## Effect of pressure on the lattice parameter c of Ca2ZnN2 (I4/mmm)

Target: a lattice parameter c of 12.3104 Å for Ca2ZnN2 (I4/mmm), within 0.0200 Å. Setting varied: pressure. Method: PET-OMAD-S in UPET. Only the settings 0, 4, 8 and 16 GPa can be used here, so any value in between has to be judged from these runs.

Run 1 is at 0 GPa and yields 12.4529 Å. At this point the result is too high. It is known that pressure usually shortens the lattice parameters. Following that, the next run uses 8 GPa, and the value there is 12.2015 Å. A straight line through the last two runs reaches the target at about 4.5 GPa. The nearest available setting is 4 GPa, which gives 12.3244 Å. That result is close enough to the target, and the search ends.